The question is which of 13 crystals that contain oxygen has a minimum direct gap of 2.28 eV, to within 0.20 eV. To answer it, we calculate the minimum direct gap candidate by candidate, using G0W0@PBE in ABINIT. The crystal structures themselves come from an earlier relaxation with PBE+D3(BJ), a separate method. The mean atomic mass is already known for every candidate. Here it is:

```
candidate,structure,mean atomic mass (u)
ZrO2,CdI2 type,41
ZnO,zinc blende,41
SnPbO2,P4mm,89
HgO,P3_221,108
TiZnCl2O2,Pmm2,36
CaTiCl2O2,Pmm2,32
CdH2O2,P3m1,29
LiHO,P4/nmm,8
AgIO4,I-42m,50
NaHO,P4/nmm,13
ZnO,P6_3/mmc,41
LaIO,P4/nmm,94
KCuH2O2,C2,23
```

Here is a helpful pattern from earlier results: among crystals that contain oxygen, the minimum direct gap mostly falls as the mean atomic mass rises. So we let the mean atomic mass guide our choice.

For LiHO, the first one we try, the minimum direct gap is 7.49 eV. That is too high, so next we try a crystal with a higher mean atomic mass: LaIO, whose mean atomic mass is 94 u. It gives 5.42 eV. Since the result is too high, the next candidate should have a higher mean atomic mass. We take HgO (108 u) and get 2.30 eV. We have found our crystal, so the search is finished.